Runs with PET-OMAD-S in UPET determine at which strain along [0001] under uniaxial stress the uniaxial stress of VMo2Si2N5 (R3m) equals -3.261 GPa, within 0.700 GPa. Only the settings -1.5, -0.75, +0.75 and +1.5 % are available for runs.

We start at +1.5 % and obtain 6.918 GPa. Because more stretching needs more tensile stress, a result that is too high points to -0.75 % as the next setting. That run gives -3.613 GPa. With the result inside the tolerance around the target of -3.261 GPa, the search finishes after two runs. To reach exactly -3.261 GPa, interpolation between the runs suggests a setting of about -0.675 %.